Calculations with WC in Elk were performed for one candidate at a time, in order to identify among 12 crystals that contain chlorine one whose minimum direct gap is 4.0 eV, within 0.2 eV. The structures used had been relaxed beforehand with PBE.

The mean atomic mass of each candidate is already known and is listed below.

| candidate | structure | mean atomic mass (u) |
|---|---|---|
| BaCl2 | fluorite | 69.4 |
| LiCl | rock salt | 21.2 |
| CsSnI2Cl | Pmmm | 108.2 |
| CsPbI2Cl | Pmmm | 125.9 |
| LiCl | CsCl type | 21.2 |
| LiCl | wurtzite | 21.2 |
| K2NaCl3 | P-3m1 | 34.6 |
| Na4BrCl3 | I4/mmm | 34.8 |
| BaBrCl | P4/nmm | 84.2 |
| LiCl | zinc blende | 21.2 |
| CsLiBrCl | R3m | 63.8 |
| Cs2InAgCl6 | Fm-3m | 70.1 |

In the search, use was made of the tendency, seen in earlier results for crystals that contain chlorine, of a higher mean atomic mass to go mostly with a smaller minimum direct gap.

1. First, LiCl (zinc blende) was calculated, yielding a minimum direct gap of 5.8 eV.
2. This result is too high, so a candidate with a higher mean atomic mass was taken next: CsLiBrCl, with a mean atomic mass of 63.8 u. It gave 4.1 eV.

The result matches the target of 4.0 eV, and the search among the crystals was ended.